The goal is the thickness of a film with (100) faces that brings the ionisation energy of AlIn2As3 (I-4m2) to 4.927 eV, with a tolerance of 0.010 eV. The runs use PBE in VASP. Before these calculations, we relax all crystal structures with r2SCAN. The search is limited to the settings 4.2, 6.3, 8.4 and 10.5 Å.

At 8.4 Å, the first calculation yields 4.979 eV. To find the direction after a result above the target, we run at 4.2 Å and obtain 5.163 eV. We turn back and run at 10.5 Å, on the other side, which gives 4.928 eV. The target of 4.927 eV is met within the tolerance, so no further run is needed.